**The volume per atom of ZnHg2Te3 (Imm2) as a function of biaxial strain in the (010) plane**

At which biaxial strain in the (010) plane does the volume per atom of ZnHg2Te3 (Imm2) come to 31.008 Å³, within 0.040 Å³? We answer this with calculations using LDA in the unnamed plane-wave code. The settings available for the runs were -0.75, 0, +0.75 and +1.5 %, and no others.

The first run, at +1.5 %, gives 31.532 Å³. The value so far is too high. Since stretching a crystal usually gives it more volume, the next setting should lie on the side that corrects this, so we try +0.75 %, which gives 31.263 Å³. Drawing a straight line through the last two results, we expect the target at about +0.04 %. The nearest setting we can use is 0 %. It gives 31.013 Å³. With this result inside the tolerance, we can stop the search.